In this example we search 11 films that contain aluminium for an ionisation energy of 6.966 eV, allowing 0.070 eV, and we calculate the ionisation energy of one candidate at a time with PBEsol in Quantum ESPRESSO 7.5.

The following table summarises the band gap for all candidates, as obtained in earlier calculations.

```
candidate           crystal structure                     film  band gap (eV)
Al4GaSb2As3(11-20)                R3m                    4.2 Å          1.547
AlGa2InP4(010)                     Cm                    7.8 Å          1.668
ScAlO3(100)                      C2/m                    6.2 Å          4.481
Li3Al3Br2F10(110)                   –   9 Å, Br at the surface          4.533
AlIn2SbP2(010)                   Imm2                    4.2 Å          0.904
Al2GaInP4(11-20)                 P3m1                    3.9 Å          2.009
AlGaIn2P4(010)                     Cm                    6.0 Å          1.074
Al2GaInN4(010)                      –  12 Å, Ga at the surface          1.323
Al2GaP2N(100)                    Imm2                    3.6 Å          1.246
MgAlGaO4(11-20)                   R3m                    7.9 Å          2.506
AlInO3(100)                      C2/m                   12.6 Å          2.552
```

Among films that contain aluminium, a larger band gap has mostly gone together with a higher ionisation energy in earlier results. We use this trend to decide which candidate to try next. For the first candidate, Al2GaP2N(100), the ionisation energy comes to 5.401 eV. To raise the result, a candidate with a larger band gap is selected: ScAlO3(100) (4.481 eV), giving 6.628 eV. As the last result is too low, we pick Li3Al3Br2F10(110), whose band gap of 4.533 eV is larger, and find 7.348 eV. At this point the search can go no further. The rule we have followed, together with what the calculations have shown, puts the band gap of the wanted crystal somewhere between 4.481 eV and 4.533 eV, yet none of the remaining candidates lies there. Of everything computed in the three runs, the value for ScAlO3(100) came closest, at 6.628 eV.